Which of the crystals that contain bromine has the wanted density of states near the Fermi level

Which of 9 crystals that contain bromine comes to a density of states near the Fermi level of 0.26 states/eV per atom, within 0.01 states/eV per atom, is found by calculating the candidates one after another with TPSS in VASP. These calculations start from structures that had already been relaxed, using r2SCAN rather than the method applied here. To guide the choice, the table below gives the mean atomic mass of each candidate, which is known in advance.

```
candidate,mean atomic mass (u)
HfTiBr6 (Fm-3m),88.2
NbBrN (Pmn2_1),62.3
RbHgBr3 (cubic perovskite),105.2
KHgBr3 (cubic perovskite),95.9
CsHgBr3 (cubic perovskite),114.6
TlHgBr3 (cubic perovskite),128.9
Cu2SbBr (R-3m),82.2
Zn2SbBr (R-3m),83.1
Cd2SbBr (R-3m),106.6
```

Among crystals that contain bromine, a higher mean atomic mass has mostly gone together with a lower density of states near the Fermi level in earlier results, and the search makes use of this.

For NbBrN, tried first, the density of states near the Fermi level is 0.44 states/eV per atom. The last result lies above the target, which calls for a higher mean atomic mass. The candidate Zn2SbBr, at 83.1 u, yields 0.26 states/eV per atom. With this, the target of 0.26 states/eV per atom is met within the tolerance, and the search among the crystals is over.